There are 9 crystals of space group Pmc2_1 to choose from, and the target is a mean nearest-neighbour distance of 2.058 Å, within 0.030 Å. Each candidate gets its own PBEsol calculation in VASP. Each candidate comes with a known mean atomic mass, shown in the following table.

```
candidate  mean atomic mass (u)
NaHS                      18.69
Ga2PN                     46.11
PdIrSi2                   88.70
ScNbSiGe                  59.64
KHS                       24.06
LiHS                      13.34
Pt2SiPb                  156.36
NiPdSi2                   55.32
HfTiO4                    48.39
```

Previous results offer a hint for crystals of space group Pmc2_1: where the mean atomic mass is higher, the mean nearest-neighbour distance is mostly larger too.

To begin, LiHS is calculated. Its mean nearest-neighbour distance is 1.726 Å.

Since the value is below the target, NiPdSi2 follows, its mean atomic mass of 55.32 u being higher. It returns 2.326 Å.

The last two points suggest, along a straight line, a mean atomic mass near 36.57 u. Among those left, Ga2PN is closest at 46.11 u, and its result is 2.067 Å.

This crystal fits, and the search ends here.